At which biaxial strain in the (100) plane does the volume per atom of Ga3InN4 (Cm) come to 11.76 Å³, within 0.05 Å³? We answer this with LDA calculations in VASP. Calculations are available only at -3, -1.5, 0, +1.5 and +3 %.

A first run at 0 % returns 12.03 Å³.

The value so far is too high. Since stretching a crystal usually gives it more volume, the next run used -1.5 %, which gave 11.78 Å³. With this, the search for 11.76 Å³ is complete after two runs.